Among 12 crystals of space group Imm2, we look for one with an effective hole mass within 0.07 mₑ of 0.32 mₑ. Calculations with r2SCAN in GPAW 26.7.0 are run for one candidate at a time.

We begin from earlier calculations, which give the following band gap for the candidates.

| candidate | band gap (eV) |
|---|---|
| Si4GeSn | 0.374 |
| Ti2SiGeO8 | 1.929 |
| ZnCd2SeS2 | 1.556 |
| AlIn2SbP2 | 0.691 |
| Si3Sn2O10 | 3.970 |
| TiFePbBiO6 | 1.518 |
| Hf2SiGeO8 | 3.128 |
| SiGe2 | 0.750 |
| MgSc2SnO6 | 2.186 |
| Zr2SiGeO8 | 2.969 |
| MgZn2Hg2S5 | 1.479 |
| HfTi2SnO8 | 2.363 |

In crystals of space group Imm2, as earlier results show, the effective hole mass is mostly larger where the band gap is larger. This points to which candidate to take.

Our first choice is Zr2SiGeO8, and its effective hole mass is 1.77 mₑ. The result is above the target. We therefore turn to a crystal with a smaller band gap, namely MgZn2Hg2S5 (1.479 eV), and obtain 0.38 mₑ. This is the crystal we were looking for, so the search ends here.